**Search over the strain along [110] under uniaxial stress for a target minimum optical phonon frequency of ScF3 (ReO3 type)**

The question was at which strain along [110] under uniaxial stress ScF3 (ReO3 type) would have a minimum optical phonon frequency of 125.60 cm⁻¹, to within 1.00 cm⁻¹. Calculations with PBEsol in Quantum ESPRESSO were used to answer it. Because runs were possible at -3, -2, -1 and 0 % only, the search was restricted to this set of settings.

The first setting tried was 0 %, and the result was 131.70 cm⁻¹. The value from the first run was too high, and that run had been made at one end of the range of settings. This left only settings on one side, and of these -1 % was run next, giving 125.28 cm⁻¹. This met the target of 125.60 cm⁻¹ within the tolerance, so the search was complete. Interpolating between the runs, exactly 125.60 cm⁻¹ would have been reached at about -0.95 %.